## Finding the share of K replaced by Na that gives KH (rock salt) a target lattice parameter a

This search looks for the share of K replaced by Na that brings the lattice parameter a of KH (rock salt) to 5.513 Å within 0.030 Å, using Quantum ESPRESSO with PBEsol. The set of settings that can be run is fixed to 0, 25, 50, 75 and 100 %.

We start at 50 % and get 5.254 Å. We are below the target, but one run does not give us a slope. At 0 %, the next run gives 5.575 Å. We now know the target falls between 0 % and 50 %. At 25 %, between the two, we get 5.425 Å. This search finishes without a setting inside the tolerance. The target of 5.513 Å sits between the results of the neighbouring settings 0 % and 25 %. The better of the two is 0 %, giving 5.575 Å, and a straight line between them meets the target at roughly 10 %.